Sought is the biaxial strain in the (001) plane at which InCuAgAu (Pmm2) has a strain normal to the plane of 3.12 %, within 0.20 %. Calculations with PBE in VASP are used. Runs are restricted to -1.6, -0.8, +0.8 and +1.6 %, and no other settings can be used.

The calculation at +1.6 % yields −1.87 %. It is known that a crystal that is stretched in a plane usually gets thinner across it. With the current value too low, +0.8 % was therefore chosen next, and −0.98 % was obtained. Since the target has not yet been reached in this direction, −0.8 % is taken next, with the result 1.35 %. A linear estimate from the last two runs puts the target near −2.02 %. At −1.6 %, the closest setting available, 3.12 % is obtained. The target of 3.12 % is thus met within the tolerance, and the search is concluded after four runs.